The target is a density of 4.85 g/cm³ for ZrTiZn2O6 (C2/m), within 0.01 g/cm³, and the setting to find is the biaxial strain in the (001) plane. The runs used PET-OMat-S in UPET. We can only run the calculations at -2, -1, 0, +1 and +2 %.

The first run, at 0 %, gives 4.73 g/cm³. The value so far is too low. Since stretching a crystal usually lowers its density, the next run was -2 %, which gave 4.85 g/cm³. That is close enough to 4.85 g/cm³, so no further runs are needed.